Searching crystals that contain lanthanum for a given net spin moment per atom

This entry searches 12 crystals that contain lanthanum for one with a net spin moment per atom of 1.00 μB, within 0.04 μB. Each candidate is calculated in turn with PBE in FLEUR.

Earlier calculations already give the density of states near the Fermi level for every candidate, as listed here.

| candidate | structure | DOS within 0.2 eV of the Fermi level (states/eV per atom) |
|---|---|---|
| LaNdBi2 | R-3m | 4.4 |
| LaCo5 | P6/mmm | 1.7 |
| La2TiFeO6 | P4/mmm | 0.3 |
| La2NiSiO6 | P4/mmm | 0.2 |
| LaTiTeO2 | P4/mmm | 0.4 |
| La2CrFeO6 | R-3 | 0.5 |
| LaTiBi2O6 | P3m1 | 0.4 |
| La2AlRuO6 | C2/m | 0.5 |
| LaFe3Si2 | P6/mmm | 1.1 |
| La2AlNiO6 | P4/mmm | 0.2 |
| LaTiPt2 | Heusler | 1.3 |
| La2MgMoO6 | R-3 | 0.5 |

Among crystals that contain lanthanum, a higher density of states near the Fermi level has mostly gone with a larger net spin moment per atom in earlier results. That is a useful guide for picking the next candidate.

Starting with La2TiFeO6, the calculation gives 0.29 μB. The value falls short, so the search turns to LaCo5, whose density of states near the Fermi level is higher at 1.7 states/eV per atom. Its result is 1.15 μB. The last two results, joined by a straight line, suggest a density of states near the Fermi level of about 1.5 states/eV per atom. Next is therefore LaTiPt2, at 1.3 states/eV per atom, the nearest remaining candidate, giving 0.32 μB. After three runs, the search ends without a match. The results so far and the rule that guided the search point to a density of states near the Fermi level between 1.3 states/eV per atom and 1.7 states/eV per atom, but none of the untried candidates falls in that range. The closest result was that of LaCo5, at 1.15 μB.